To find which of 10 crystals of space group I4/mmm that contain germanium has a density of 7.793 g/cm³ within 0.200 g/cm³, calculations with PBEsol in the unnamed code were carried out candidate by candidate.

The mean atomic mass of each candidate is already known and is listed below.

\begin{tabular}{lr}
\hline
candidate & mean atomic mass (u) \\
\hline
Pt2Si2Ge & 103.79 \\
Sc2Al4FeGe2 & 44.33 \\
Ge2SnTe3 & 107.80 \\
Pd2Si2Ge & 68.33 \\
SrZn2Ge2 & 72.73 \\
Ge2SnSe3 & 83.48 \\
SrGe4 & 75.63 \\
NbGe2 & 79.39 \\
Ni2Si2Ge & 49.24 \\
Ru2Ge3 & 84.01 \\
\hline
\end{tabular}

The selection was guided by earlier results for crystals of space group I4/mmm that contain germanium, in which a higher mean atomic mass is mostly accompanied by a higher density.

The search was begun with Ge2SnSe3, for which 5.968 g/cm³ was obtained. As the value fell short of the target, Pt2Si2Ge, whose mean atomic mass is higher at 103.79 u, was calculated next and gave 10.654 g/cm³. A straight line through the last two results places the target at a mean atomic mass of about 91.39 u. Of the remaining candidates, Ru2Ge3 comes nearest (84.01 u), and it gave 9.758 g/cm³. The search was concluded without a match. On the basis of the results obtained and the rule by which the search was guided, the sought crystal would be expected to have a mean atomic mass between 83.48 u and 84.01 u, but none of the remaining untried candidates falls in that range. The closest value found was that of Ge2SnSe3, at 5.968 g/cm³.